# A search among crystals of space group I-42d for a given band gap

The question here is which of 11 crystals of space group I-42d has a band gap of 5.9 eV, within 0.1 eV, where the band gap is calculated with HSE06@PBE in GPAW 26.7.0 one candidate at a time. Before these calculations, all structures were relaxed with PBE.

The following table lists the mean atomic mass of all candidates, which is already available.

```
candidate  mean atomic mass (u)
HfSi2N4                    41.5
AlAgSe2                    73.2
Mg2SiO4                    20.1
SnO2                       50.2
HfSe2                     112.1
AgBO2                      37.7
ZnGeP2                     50.0
Ge2SnN4                    45.7
LiAgF2                     38.2
InAlN2                     42.5
MgSiSb2                    74.0
```

Earlier results for crystals of space group I-42d show that those with a higher mean atomic mass mostly have a smaller band gap, and this guides which candidate to try next.

Starting with ZnGeP2, the band gap is 1.9 eV. Below target. The next choice is Mg2SiO4, with a lower mean atomic mass of 20.1 u. Its result is 5.9 eV. This crystal therefore fulfils the search, which ends after two runs.